# Finding the biaxial strain in the (0001) plane at which Si6SnC7 (R3m) reaches a target strain normal to the plane

To find the biaxial strain in the (0001) plane that brings the strain normal to the plane of Si6SnC7 (R3m) to 0.49 % (tolerance 0.05 %), we ran a series of PET-OMat-S calculations in UPET 0.3.1. Within this study, runs can be made at -2, -1, +1 and +2 % and at no other setting.

A first calculation at -1 % results in 0.28 %. At this stage the result was too low. It is known that a crystal that is stretched in a plane usually gets thinner across it, so -2 % was chosen next, giving 0.49 %. No further settings were tried, as this value falls within the tolerance. The search thus required two runs.